I tried to identify which of 11 crystals that contain indium has a shear modulus matching 20.88 GPa within 2.00 GPa. For this I ran PBEsol calculations in VASP, one candidate at a time.

For each candidate, the volume per atom is known from earlier calculations, as shown in the following table.

```
candidate,volume per atom (Å³)
In4BiSbP2 (Pmm2),30.44
GaInAsP (Pm),23.90
GaIn3N4 (P-43m),14.37
In4CN3 (Pm-3m),12.80
AlInS3 (R3c),19.25
AlInSe2 (Pmn2_1),23.86
BaIn2P2 (P6_3/mmc),27.23
Al4GaInP6 (C222),21.14
Al3InAs4 (P-43m),24.11
ScInAg2S4 (P2/m),22.94
In3Ir2 (P-3m1),19.20
```

Earlier results for crystals that contain indium show that those with a larger volume per atom mostly have a lower shear modulus. I used this to guide my choice.

The first candidate I calculated was In3Ir2, and its shear modulus came out as 54.60 GPa. To bring the result down, I went to BaIn2P2, which has a larger volume per atom (27.23 Å³). Its result was 33.36 GPa. Because the result was too high, I looked for a larger volume per atom and chose In4BiSbP2 at 30.44 Å³. I got 21.09 GPa. This crystal is the one I was looking for, so the search ended there.